A worked example: pressure and the minimum direct gap of ZnBeS2 (P-4m2)

The task is to find the pressure at which ZnBeS2 (P-4m2) has a minimum direct gap of 3.059 eV. A result within 0.005 eV counts. We use WC in FLEUR. A note on structures. These were relaxed with PBEsol before the calculations here. We can only run the calculation at a fixed set of settings. These are 0, 1.5, 3 and 6 GPa.

First try: 1.5 GPa. This gives 3.033 eV. We are too low, and one point says nothing about the slope. Next we run at 6 GPa, and get 2.962 eV. Draw a straight line through the last two runs. It reaches the target at about -0.1 GPa. The nearest available setting is 0 GPa. It gives 3.059 eV. That meets the target of 3.059 eV. The answer is 0 GPa, with 3.059 eV. It took three runs.